### Lattice parameter c of NbReTe2S2 (P-6m2) as a function of pressure

This section describes a search for the pressure that brings the lattice parameter c of NbReTe2S2 (P-6m2) to 12.40 Å, within 0.02 Å. All runs use PBE+D3(BJ) in VASP. Runs can be carried out at 0, 1, 2, 3 and 4 GPa only.

The search begins at 0 GPa, where the result is 12.83 Å. With the value too high, the relation that pressure usually shortens the lattice parameters determines the side on which to continue. The run at 2 GPa returns 12.58 Å.

A linear estimate based on the last two results places the target near 3.4 GPa. The run is made at the closest available setting, 3 GPa, and yields 12.49 Å. Fitting a straight line to the two most recent runs gives an estimate of about 4.0 GPa. The nearest setting that can be used is 4 GPa, where the result is 12.41 Å. This value agrees with the target of 12.40 Å within the tolerance, so no further run is required.